### A target minimum direct gap among crystals of space group R3m

We search 10 crystals of space group R3m for a minimum direct gap of 0.775 eV, within 0.050 eV. Candidates are calculated one by one with PBE+D3(BJ) in CP2K 2026.2.

The mean nearest-neighbour distance of every candidate is known from earlier calculations. The table lists them.

```
candidate,mean nearest-neighbour distance (Å)
LuAgNF,2.31
LiAlSe2,2.36
AlGaSbAs,2.52
AlBAsN,1.79
MgZn2Cd2Te5,2.72
HgPbTeSe,2.81
Al5As3P2,2.40
ZnCdTeSe,2.55
LiAlTe2,2.57
LiAlS2,2.22
```

For crystals of space group R3m, earlier results show that a larger mean nearest-neighbour distance mostly goes with a smaller minimum direct gap. This guides the choice.

1. We start with LiAlS2, which gives 1.664 eV.
2. The value is too high. Next comes MgZn2Cd2Te5, whose mean nearest-neighbour distance is larger, at 2.72 Å. It gives 0.781 eV.

That matches the target of 0.775 eV. The search ends here.